The question is which of 10 crystals of space group R3m reaches a minimum direct gap of 1.96 eV, with a tolerance of 0.05 eV. PBEsol calculations in VASP test one candidate at a time. Earlier calculations supply the mean nearest-neighbour distance for all candidates, which are listed here.

```
candidate    mean nearest-neighbour distance (Å)
Zn3Be2TeS4                                 2.254
Mg4Te3Se                                   2.702
Cd2Pb3Te2S3                                2.905
Sc2Zn3O6                                   1.981
GeSnTeS                                    2.791
AlInP2                                     2.407
ScGaHgO4                                   2.008
LuScNi2Sb2                                 2.612
GaBN2                                      1.649
AlAgPt3O8                                  1.998
```

Within crystals of space group R3m, mean nearest-neighbour distance and minimum direct gap mostly move in opposite directions in earlier results, with a larger mean nearest-neighbour distance giving a smaller minimum direct gap. This guides which candidate comes next. Calculated first, Mg4Te3Se gives a minimum direct gap of 1.88 eV. The result is too low. Next is LuScNi2Sb2, whose mean nearest-neighbour distance is smaller at 2.612 Å, and it gives 1.09 eV. LuScNi2Sb2 goes the wrong way, which shows that mean nearest-neighbour distance is not all that matters. The search continues from here. Since the value is too low, Zn3Be2TeS4 follows, with its smaller mean nearest-neighbour distance of 2.254 Å. The result is 1.38 eV. That lies below the target. Choosing a smaller mean nearest-neighbour distance leads to Sc2Zn3O6, at 1.981 Å, which gives 1.95 eV. Its result matches the target of 1.96 eV within the tolerance, and the search stops after four runs.